At what biaxial strain in the (100) plane does CaNiGeH (P4/nmm) reach a mean nearest-neighbour distance of 2.3371 Å, to within 0.0005 Å? Calculations with PET-OMat-S in UPET can settle this. For this one, runs can be done at -1, -0.5, 0, +0.5 and +1 % and nowhere in between.

I started at 0 %, which gives 2.3348 Å.

The value so far is too low. Since stretching a crystal usually moves its atoms apart, the next setting to try is +0.5 %, and that gives 2.3361 Å.

A linear estimate from the last two runs says about +0.88 %. So the next run is at +1 %, the nearest available, giving 2.3374 Å.

That is within the tolerance, so the search stops here.